From a set of 13 crystals that contain fluorine, a crystal with a volume per atom of 15.738 Å³ (tolerance 0.400 Å³) is sought. The calculations are carried out with PBEsol in VASP 6.6.1, for one candidate at a time. Each candidate is listed below with its previously known mean atomic mass.

| candidate | structure | mean atomic mass (u) |
|---|---|---|
| CsRbRe2N4F4 | C2 | 60.2 |
| Cs4AsF | R-3m | 104.3 |
| HfGaN2F | P-6m2 | 59.0 |
| KAgF3 | P4/mmm | 40.8 |
| CaLiAlF6 | P312 | 20.9 |
| Li2SnF6 | P-31m | 27.4 |
| Tl6SiGeF14 | Cmmm | 72.4 |
| Na2CuF4 | P2_1/c | 26.5 |
| SrClF | P6_3/mmc | 47.4 |
| Cs2PO3F | Pnma | 52.0 |
| ZrPbS2F2 | P4mm | 66.8 |
| CuIrF8 | Imm2 | 40.8 |
| KHF2 | R-3m | 19.5 |

Among crystals that contain fluorine, earlier results indicate that a higher mean atomic mass mostly goes with a larger volume per atom. The choice of candidates follows this trend.

Calculated first, SrClF gives a volume per atom of 20.240 Å³. Too high, so Li2SnF6 is tried next, with a lower mean atomic mass of 27.4 u. Its result is 10.779 Å³. Too low. The search turns to KAgF3, whose mean atomic mass of 40.8 u is higher, and finds 15.945 Å³. The result is within the tolerance, and the search ends with this crystal.